The volume per atom of SiGe (zinc blende) as a function of share of Si replaced by Sn

The question is this. At which share of Si replaced by Sn does the volume per atom of SiGe (zinc blende) reach 23.841 Å³, within 0.300 Å³? We answer it with calculations using PBEsol in VASP 6.6.1. The choice is restricted. Runs are possible at 0, 25, 50, 75 and 100 %, and not at values in between.

The search begins at 100 %, and this run gives 28.561 Å³. The first setting tried was the outermost one available. The value it produced was too high. Only one direction is left open. The next run uses 50 % and returns 24.616 Å³. That step brought us closer but did not reach the target. We go on to 0 % and obtain 21.243 Å³. The target lies between the results at 0 % and at 50 %. So the next run is at 25 %, between the two. It gives 22.869 Å³. The search ends without a match. The results for 25 % and 50 % bracket 23.841 Å³, yet neither falls within the tolerance. We keep 50 % as the closest, at 24.616 Å³. A linear estimate places the target near 39 %.